### Finding the pressure that gives GeTe (R3m) the wanted lattice parameter c

This memo describes a search for the pressure at which GeTe (R3m) has a lattice parameter c of 10.0708 Å, within 0.0200 Å. Each run is a calculation with LDA in SIESTA. Only the settings 0, 1.5, 3 and 6 GPa can be used for the calculations.

The first run, at 1.5 GPa, gives 10.3627 Å. The value so far is too high. Since pressure usually shortens the lattice parameters, the next run moves to 3 GPa, which gives 10.2474 Å. A straight line through the last two runs reaches the target at about 5.3 GPa. The nearest available setting is 6 GPa, which gives 10.0669 Å. This meets the target: at 6 GPa, the value is 10.0669 Å. In total, three runs were needed.

The following table gives each run in turn, in the same order as the calculations were done.

| pressure (GPa) | c (Å) |
|---|---|
| 1.5 | 10.3627 |
| 3 | 10.2474 |
| 6 | 10.0669 |